The target is a mean nearest-neighbour distance of 2.3094 Å for LiAgGeS3 (P2_1), within 0.0008 Å. The corresponding biaxial strain in the (001) plane is located by a sequence of PET-OMat-S calculations in UPET 0.3.1. Only the settings -1, 0, +1 and +2 % are accessible to the calculations.

A first calculation at 0 % gives 2.3043 Å. The current value is too low. It is known that stretching a crystal usually moves its atoms apart. The search therefore moves to +1 %, which yields 2.3098 Å. The target is reached at +1 %, where the value is 2.3098 Å. In total, two runs were required. The setting at which the value would be exactly 2.3094 Å is estimated by interpolation as about +0.93 %.